Which biaxial strain in the (100) plane gives Ti2N2O (Cmc2_1) a band gap of 2.157 eV, to a tolerance of 0.004 eV? Runs with WC in GPAW settle the question. The calculations start from structures relaxed beforehand with r2SCAN. Results can be obtained at -3, -2, -1 and 0 % and at no other setting.

At 0 %, the starting point, the result is 2.090 eV. The search began at the end of the range. That first value was too low. So the remaining settings all lie on one side. Next comes -2 %, which gives 2.159 eV. The result meets the target within the tolerance, and the search stops here, after two runs. Interpolated between the calculated points, a value of exactly 2.157 eV lies at about -1.94 %.